This search looks for a formation energy of -0.4552 eV/atom, within 0.0500 eV/atom, among 9 crystals that contain gallium. Each candidate is calculated in turn, using r2SCAN in the unnamed plane-wave code. The following table gives the known mean nearest-neighbour distance of the candidates. All values are from earlier calculations.

```
candidate           mean nearest-neighbour distance (Å)
AlGa3Bi3As (Pmm2)                                2.6553
Ga3Sb2As (Cmc2_1)                                2.5262
Ga2AsP (R-3m)                                    2.5835
Y3GaN4 (P-43m)                                   2.1218
YAl2GaN4 (Pm)                                    1.9288
GaIn4Sb2P3 (Imm2)                                2.6042
Ga3In2As5 (C2)                                   2.4934
YGa9In2N12 (P1)                                  1.9638
AlGa3In2As6 (P31m)                               2.4785
```

Earlier results for crystals that contain gallium show that those with a larger mean nearest-neighbour distance mostly have a higher formation energy. This guides the choice.

First candidate: Y3GaN4. Result: -1.2776 eV/atom. This falls short. The next candidate, AlGa3Bi3As, has a larger mean nearest-neighbour distance of 2.6553 Å. Its result is -0.1037 eV/atom. A straight line through the last two results puts the target at a mean nearest-neighbour distance of about 2.4956 Å. Among those left, Ga3In2As5 comes nearest (2.4934 Å). It gives -0.4216 eV/atom. This crystal meets the target of -0.4552 eV/atom. The search ends here.